Screening crystals of space group C2 that contain phosphorus for a given estimated Vickers hardness

Which of 10 crystals of space group C2 that contain phosphorus has an estimated Vickers hardness of 4.31 GPa, within 0.10 GPa? We calculate the estimated Vickers hardness one candidate at a time with PET-OMAD-S in UPET. Below is the bulk modulus of each candidate, as obtained in earlier calculations.

| candidate | bulk modulus (GPa) |
|---|---|
| Ga6SbAs2P3 | 67.89 |
| AlIn4As3P2 | 60.58 |
| In7As2P5 | 61.63 |
| Al2Ga4As3P3 | 72.58 |
| Al4GaInAs2P4 | 74.34 |
| Al2Ga4As3P2N | 82.02 |
| In2B2SbAs2P | 83.64 |
| Ga6Sb2AsP3 | 64.22 |
| Al2In2SbAs2P | 58.98 |
| Al2Ga4AsP2N3 | 115.41 |

For crystals of space group C2 that contain phosphorus, earlier results link a higher bulk modulus to a higher estimated Vickers hardness in most cases. Candidates are picked with this in mind.

The calculation for Ga6Sb2AsP3, the first candidate, yields an estimated Vickers hardness of 5.59 GPa. Since the value is above the target, we turn to Al2In2SbAs2P, with a lower bulk modulus of 58.98 GPa. It returns 4.30 GPa. With this, the crystal that was looked for is found.